The aim is to find the biaxial strain in the (001) plane at which LaMn2Si2 (I4/mmm) has a strain normal to the plane of -1.7 %, to within 0.3 %. Runs are made with PBEsol in GPAW 26.7.0. The available settings are -3, -1.5, +1.5 and +3 %. Runs at other values are not possible.

Run 1 is at -1.5 %. It gives 1.7 %. Current value: too high. Because a crystal that is stretched in a plane usually gets thinner across it, the search moves toward +1.5 %. Result: -1.6 %. With this, the target -1.7 % is met within the tolerance. The search is complete.